Sought is the crystal among 11 crystals of space group P3m1 with a density of 9.028 g/cm³, within 0.200 g/cm³. The density is calculated one candidate at a time with vdW-DF-C09 in SIESTA. The following table gives the mean atomic mass of each candidate, known in advance.

| candidate | mean atomic mass (u) |
|---|---|
| GaBP2 | 35.6 |
| Sn3C | 92.0 |
| MgSiN2 | 20.1 |
| Al2InP2N | 40.8 |
| Mo3Ge2Sn2C3 | 70.7 |
| PtWSe4 | 115.8 |
| Si3Sn | 50.7 |
| PtSnSeS3 | 81.5 |
| Al3NiPtRh | 72.9 |
| ZrTiSeS3 | 52.4 |
| MgZnO2 | 30.4 |

For crystals of space group P3m1, earlier calculations indicate that the density is mostly higher where the mean atomic mass is higher. Candidates are selected with this in mind. The search starts with ZrTiSeS3, for which 4.234 g/cm³ is obtained. Since the value is too low, Sn3C is calculated next for its higher mean atomic mass of 92.0 u. The result is 6.422 g/cm³. This is too low, so a crystal with a higher mean atomic mass is taken next: PtWSe4, with 115.8 u. It gives 9.202 g/cm³. This matches 9.028 g/cm³ within the tolerance, so the search is concluded with this crystal.